## A target elastic constant C12 among crystals of space group P-6m2

Here the target is an elastic constant C12 of 30.04 GPa, within 7.00 GPa. There are 14 crystals of space group P-6m2 to choose from. We work through them one at a time with PET-OMat-S in UPET 0.3.1. From earlier calculations we have the mean nearest-neighbour distance of all candidates. The table lists them.

| candidate | mean nearest-neighbour distance (Å) |
|---|---|
| Cr6AlSiC4 | 2.071 |
| Mn2TeSe | 2.740 |
| Zr2Nb3N5 | 2.258 |
| AgAu2Bi | 2.809 |
| Ag3Au3Sb2 | 2.979 |
| Al9CdFeMo | 2.609 |
| Mn2In2N3Cl3 | 2.221 |
| HfV5N6 | 2.078 |
| KHgCO3F | 1.814 |
| TaNb4P5 | 2.551 |
| Zr3Hf2In | 3.138 |
| Eu3BiP | 2.984 |
| Cr4MoN5 | 2.046 |
| Mn3Pt2Re3 | 2.589 |

Earlier work on crystals of space group P-6m2 helps here. In those crystals, the elastic constant C12 mostly falls as the mean nearest-neighbour distance rises. So we pick candidates accordingly.

The first candidate is Zr2Nb3N5. Its elastic constant C12 comes out at 145.77 GPa. This is above the target. Next comes Eu3BiP, whose mean nearest-neighbour distance is larger: 2.984 Å. It gives 32.51 GPa. That matches 30.04 GPa. The search ends after two runs.